Task: among 13 crystals that contain samarium, find one whose mean nearest-neighbour distance is 3.302 Å, within 0.030 Å. The mean nearest-neighbour distance comes from PET-OMat-S calculations in UPET, done one at a time.

The table below gives the mean atomic mass of each candidate, known in advance.

\begin{tabular}{lr}
\hline
candidate & mean atomic mass (u) \\
\hline
SmPTe (P4/nmm) & 102.98 \\
Sm2CuS4 (I4/mmm) & 70.36 \\
Sm3InN (Pm-3m) & 115.98 \\
SmCd (CsCl type) & 131.38 \\
SmClO (P4/nmm) & 67.27 \\
SmIn5Rh (P4/mmm) & 118.20 \\
Sm2AgAuSb4 (P-4m2) & 136.58 \\
SmCoPF (P4/nmm) & 64.82 \\
SmScIr4 (F-43m) & 160.70 \\
SmBiTe (P4/nmm) & 162.31 \\
SmTe (rock salt) & 138.98 \\
SmB3O6 (C2/c) & 27.88 \\
SmGd2AlN (P4/mmm) & 101.17 \\
\hline
\end{tabular}

In crystals that contain samarium, as earlier results show, the mean nearest-neighbour distance mostly rises with the mean atomic mass: a higher mean atomic mass goes with a larger mean nearest-neighbour distance. This guides the search. For a start, SmClO is taken. Its mean nearest-neighbour distance is 2.575 Å. That is too low, so the next candidate has a higher mean atomic mass: SmCd, with 131.38 u. It gives 3.305 Å. The result meets the target value 3.302 Å. This crystal is the one sought, found after two runs.